For CsSnIBr2 (Amm2), the strain along [001] under uniaxial stress is to be found at which the volume per atom comes to 40.73 Å³, with a tolerance of 0.03 Å³. The runs are done with PBEsol in VASP. Only the settings -2, -1, 0, +1 and +2 % can be used for the runs.

The search is started at 0 %, where 40.92 Å³ results. Because stretching a crystal usually gives it more volume, a value that is too high indicates on which side the next setting should lie. The setting -1 % was taken and yielded 40.78 Å³. The last step went the right way but not far enough, so -2 % is tried next. It gives 40.65 Å³. Since no setting lies between -2 % and -1 %, and neither of their results is within the tolerance of the target, the search stops here. The target of 40.73 Å³ is bracketed by the two results. The closest result is 40.78 Å³, at -1 %, and a straight-line estimate gives about -1.4 % for 40.73 Å³.